For Ir (fcc), which share of Ir replaced by Rh brings the shear modulus to 194.71 GPa, within 4.00 GPa? We calculate it with PET-OMAD-S, using UPET. Only 0, 25, 50, 75 and 100 % are possible settings for a run here.

We start at 0 % and get 260.10 GPa. The first run used an end of the available range and gave a value above the target. Only settings on one side remain, so 25 % is run next. It gives 238.26 GPa.

A straight line through the last two runs reaches the target at about 75 %. The nearest available setting is 75 %, and it gives 196.12 GPa. That is within the tolerance, so the search stops here.